This part of the data set asks which of 8 crystals that contain cobalt has a density of 7.315 g/cm³, within 0.200 g/cm³. The density is calculated for one candidate at a time with PBEsol in GPAW.

The table below lists the mean atomic mass of each candidate, which was known before the search began.

```
candidate  structure  mean atomic mass (u)
CoNiB           Fmmm                    43
NbCo2Ir       P4/mmm                   101
Ti4Al6Co7      Im-3m                    45
Fe3Co2Pt       P-3m1                    80
NbCoAgRu        Pmmm                    90
LaHfCoAu        Amm2                   143
CoMoGe         P-62m                    76
CoAsS         Pmn2_1                    55
```

Earlier results for crystals that contain cobalt show that those with a higher mean atomic mass mostly have a higher density. This guides the choice of candidates.

The search begins with NbCoAgRu, which gives 10.627 g/cm³. To bring the result down, the search picks a crystal with a lower mean atomic mass: Ti4Al6Co7 (45 u). It gives 5.778 g/cm³. Drawing a straight line through the last two points gives a mean atomic mass of roughly 59 u for the target, and the nearest remaining candidate, CoAsS (55 u), yields 6.407 g/cm³. By a linear estimate from the last two results, the target corresponds to a mean atomic mass near 69 u. The closest remaining candidate is CoMoGe (76 u), which yields 9.560 g/cm³. This search did not find a matching crystal in four runs. Its results, read together with the search rule, place the wanted mean atomic mass between 55 u and 76 u. No untried candidate has a mean atomic mass within those bounds. The closest value obtained was 6.407 g/cm³, for CoAsS.